At which biaxial strain in the (010) plane does the band gap of Cu2SiS3 (Cmc2_1) come to 2.327 eV, within 0.008 eV? This is answered with HSE06 in VASP. The crystal structures had been relaxed with r2SCAN before these calculations. The calculations cover only the settings 0, +0.75, +1.5 and +2.25 %.

A first run is made at 0 %. The result is 2.408 eV.

Too high a result at the end of the range leaves only one direction open. The first run gave such a result. The next run therefore uses +1.5 %. It yields 2.343 eV.

The result moved the right way, not far enough. The search goes on to +2.25 %, which gives 2.303 eV.

The best available setting is +1.5 %, with 2.343 eV. It is not within the tolerance of the target, 2.327 eV. The target falls between the results of the neighbouring settings +1.5 % and +2.25 %. Interpolating linearly between them gives about +1.80 %.